Question: at which biaxial strain in the (100) plane does the volume per atom of Ba2HfTiO6 (P4/mmm) reach 13.58 Å³, within 0.02 Å³? The answer is obtained from r2SCAN+rVV10 calculations in the unnamed plane-wave code. Calculations are available only at 0, +0.75, +1.5 and +2.25 %.

Starting at +0.75 %, the value obtained is 13.72 Å³. The result is too high. The next setting, 0 %, was taken on the side indicated by the fact that stretching a crystal usually gives it more volume. It gave 13.57 Å³. The deviation from the target 13.58 Å³ is within the tolerance, so the search stops here. An interpolated estimate of the setting for exactly 13.58 Å³ is +0.050 %.